The in-plane stress of TiNbRu2 (Pmma) is to reach −7.434 GPa, within 0.700 GPa, by choice of the biaxial strain in the (001) plane. Runs use PBE in VASP 6.6.1. The settings open to calculation are -2, -1, +1 and +2 %, and no others.

Starting at −1 % gives −3.691 GPa. The value so far is too high. Since more stretching needs more tensile stress, the next run uses −2 %, which gives −7.735 GPa. That is close enough to the target, so the search stops here. Between the runs, −7.434 GPa is reached at about −1.93 % by interpolation.